We sought the biaxial strain in its plane at which the minimum optical phonon frequency of WS2 (single layer) reaches 287.1 cm⁻¹, within 0.5 cm⁻¹. The minimum optical phonon frequency was calculated with PBE in GPAW. Only -2, -1, 0, +1 and +2 % are available as settings for the runs.

The run at −2 % gives 291.7 cm⁻¹. The result of the first run was too high. That run used a setting at the end of the range, so only one side was left to search. With −1 %, the value was 289.6 cm⁻¹.

A straight line through the last two runs reaches the target at about +0.2 %. The nearest available setting is 0 %, which gives 287.2 cm⁻¹. The search stops here, since the result matches 287.1 cm⁻¹ within the tolerance.